Biaxial strain in the (10-10) plane needed to reach a target maximum zone-centre phonon frequency without LO shift in Zn2HgTe2Se (P3m1)

For Zn2HgTe2Se (P3m1), the question is which biaxial strain in the (10-10) plane gives a maximum zone-centre phonon frequency without LO shift of 290.70 cm⁻¹, within 0.70 cm⁻¹. Calculations with Stillinger-Weber, run in LAMMPS, are used to answer it. For this question, results exist at 0, +1.5, +3 and +4.5 % only.

The first run, at 0 %, gives 293.11 cm⁻¹. The search began at one boundary of the settings, where the value proved too high. Moving to the only side left, it tries +3 % and finds 285.46 cm⁻¹. The last two results, joined by a straight line, reach the target at about +0.9 %. Taking the nearest available setting, +1.5 %, gives 289.38 cm⁻¹. The search ends without a match. Settings 0 % and +1.5 % sit next to each other and their results enclose 290.70 cm⁻¹, yet both fall outside the tolerance. The best available choice is +1.5 %, giving 289.38 cm⁻¹, and a straight line between the two results would reach the target near +1.0 %.